Using Quantum ESPRESSO with PBEsol, we looked for the biaxial strain in the (11-20) plane at which BaMnO3 (P6_3/mmc) attains a band gap of 0.331 eV, accepting results within 0.020 eV. Runs are available at -3, 0, +1.5 and +3 % and at no other settings.

Beginning at 0 %, we find 0.216 eV.

Since the result is too low and one run alone does not show the direction, a second run followed at +1.5 %. It yields 0.334 eV. The result falls within the tolerance, so this setting is the one we keep.